**Setting the strain along [110] under uniaxial stress for a target transverse strain in ZnPtTeSe (P4/mmm)**

For ZnPtTeSe (P4/mmm), the goal is a transverse strain of -0.54 %, with a tolerance of 0.06 %. The setting to vary is the strain along [110] under uniaxial stress, and each run is a PET-MAD-S 1.6 calculation in UPET. The available runs cover -2.4, -1.2, +1.2 and +2.4 % and nothing in between.

The first run, at -1.2 %, gives 0.28 %. The value so far is too high. Since a crystal that is stretched in one direction usually shrinks across it, the next setting to try is +1.2 %, which gives -0.27 %.

Drawing a straight line through the last two points puts the target near +2.4 %. The closest setting we can use is +2.4 %, and it yields -0.51 %. With the target reached within the tolerance, no further runs are needed. In total the search took three runs.